Screening of crystals that contain germanium for a target elastic constant C11

Using SIESTA and LDA, the elastic constant C11 of 11 crystals that contain germanium is calculated one candidate at a time until a value of 80 GPa within 10 GPa is found. The formation energy of each candidate is known from earlier calculations and is listed below.

| candidate | formation energy (eV/atom) |
|---|---|
| ZnGeN2 (R3m) | -0.437 |
| Ge2Sn3C (I-4m2) | 0.487 |
| CoGe (P2_13) | -0.292 |
| SiGeSn2O8 (I-4m2) | -2.064 |
| SrGeO3 (cubic perovskite) | -2.658 |
| VGe2Sb (R3m) | 0.204 |
| GeSnSe2S2 (P3m1) | -0.374 |
| GePbC2 (P-6m2) | 1.750 |
| ZnGeSe (P3m1) | -0.014 |
| GeSn (zinc blende) | 0.024 |
| CdGeSe (P3m1) | -0.076 |

The choice is guided by earlier results for crystals that contain germanium, in which a higher formation energy mostly came with a lower elastic constant C11.

For SrGeO3, the first candidate, an elastic constant C11 of 345 GPa is obtained. As the last value lies above the target, GeSn, with a higher formation energy of 0.024 eV/atom, follows. It yields 86 GPa. This result is close enough to 80 GPa, and the crystal is taken as the one sought. In total, two runs were made.